We want to find, among 9 crystals that contain selenium, a crystal whose formation energy is −0.496 eV/atom, allowing 0.010 eV/atom. The formation energy is calculated for one candidate after another with revPBE+D3(BJ) in GPAW 26.7.0. Each candidate's mean atomic mass is known in advance. Here they are.

| candidate | structure | mean atomic mass (u) |
|---|---|---|
| Ga4SeS3 | P3m1 | 57 |
| MgCdSe2 | I-42d | 74 |
| Ga2TeSe | R3m | 87 |
| In2SeS | P-6m2 | 85 |
| Ga2SeS | P-6m2 | 63 |
| Al2SeS | P-6m2 | 41 |
| In4SeS3 | P3m1 | 79 |
| GaInSe2 | R3m | 86 |
| Al4SeS3 | P3m1 | 35 |

We are guided by earlier results for crystals that contain selenium, in which those with a higher mean atomic mass mostly show a higher formation energy.

We start with In2SeS, which gives −0.549 eV/atom. Since the value is too low, we pick a candidate with a higher mean atomic mass. That is Ga2TeSe, at 87 u, which yields −0.402 eV/atom. Since the value is too high, we pick a candidate with a lower mean atomic mass. That is GaInSe2, at 86 u, which yields −0.493 eV/atom. With this crystal the target of −0.496 eV/atom is met, and the search ends after three runs.